Finding a crystal among crystals that contain magnesium that has the wanted minimum direct gap

Which of these 9 crystals that contain magnesium has a minimum direct gap of 1.99 eV, within 0.09 eV? The minimum direct gap is calculated with PBE in SIESTA 5.4.2, one candidate at a time. The table below gives the known mean atomic mass of each candidate.

| candidate | mean atomic mass (u) |
|---|---|
| Mg2Cd2HgSe5 (P3m1) | 87 |
| MgSiSb2 (Pna2_1) | 74 |
| Mg2ZnO3 (P-3m1) | 27 |
| MgH2 (Pa-3) | 9 |
| Mg5HgTe6 (P3m1) | 91 |
| Mg2Pb2Te3Se (Fmm2) | 116 |
| MgSnO2 (Imma) | 44 |
| MgNb2O6 (P-42_1m) | 34 |
| MgZnSnO3 (P3m1) | 43 |

Among crystals that contain magnesium, a higher mean atomic mass has mostly gone with a smaller minimum direct gap in earlier results, and the search uses that as a guide. We start with Mg5HgTe6, which gives 1.10 eV. That is too low, so next comes a crystal with a lower mean atomic mass: MgSiSb2, at 74 u. It gives 0.83 eV. Against the rule of thumb, MgSiSb2 moved the result away from the target. The mean atomic mass clearly isn't the whole story, so the search goes on. Since that is too low, we pick Mg2ZnO3, whose mean atomic mass is lower at 27 u. Its result is 2.97 eV. From the last two results, a straight line suggests a mean atomic mass of roughly 49 u. We try MgSnO2 (44 u), the nearest remaining, and get 1.97 eV. With 1.97 eV, MgSnO2 reaches the target. It took four runs.